Calculations with MACE-MPA-0 in MACE 0.3.16 search 11 crystals of space group R3 for an elastic constant C44 of 21.86 GPa, within 2.00 GPa, one candidate at a time.

For each candidate, earlier calculations already provide the volume per atom. The following table summarises these values.

```
candidate	volume per atom (Å³)
YTiAl2O6	10.43
ScFeBi2O6	13.67
Ti3Ag2P6TeO24	13.74
V3FeSi4	12.61
Mg2HfSnO6	11.76
Hf2ZnCdO6	12.66
ScGa5N6	12.01
Sc2FeBiO6	12.79
Cr3FeO6	10.32
Sc2AlInSe6	24.02
Ru4Si3C	12.70
```

For crystals of space group R3, earlier results link a larger volume per atom to a lower elastic constant C44 in most cases, and the search relies on this link.

1. A calculation for ScGa5N6, the first candidate, yields 73.07 GPa.
2. The value lies above the target, and Ti3Ag2P6TeO24, with a larger volume per atom of 13.74 Å³, comes next. The calculation yields 41.87 GPa.
3. To bring the result down, the next candidate is Sc2AlInSe6, whose volume per atom of 24.02 Å³ is larger. It gives 21.94 GPa.

The search therefore ends with this crystal, after three runs.